At which share of Sc replaced by Al does Sc5GaN6 (C2/m) attain a band gap of 1.324 eV, within a tolerance of 0.200 eV? Calculations with PBEsol in Quantum ESPRESSO are used to answer this. Runs can be carried out at 0, 20, 60, 80 and 100 % only.

The first run, at 0 %, gives 0.270 eV.

With the first run placed at the limit of the range and its value below the target, the choice of direction is fixed. The workflow proceeds to 60 %, for which the result is 1.429 eV. This result is within the tolerance, and the search ends after two runs.